Here the target is a strain normal to the plane of 0.857 % for HfSiO4 (R-3m), within 0.200 %, and the quantity we vary is the biaxial strain in the (0001) plane. Calculations are done with PBE in Quantum ESPRESSO 7.5. Keep in mind that calculations are available only at -1.5, -0.75, +0.75 and +1.5 %, so the answer has to be one of these settings.

The first run, at +0.75 %, gives -0.880 %. So far the result is too low. Recall that a crystal that is stretched in a plane usually gets thinner across it. Following that, we try -1.5 % next and obtain 1.776 %. The linear estimate through the last two runs is about -0.72 %. At -0.75 %, the nearest setting available, the result is 0.888 %. The target is met within the tolerance, and the search is complete.

The table below lists all runs described above, in the order in which they were made.

```
strain (%)	normal strain (%)
0.75	-0.880
-1.5	1.776
-0.75	0.888
```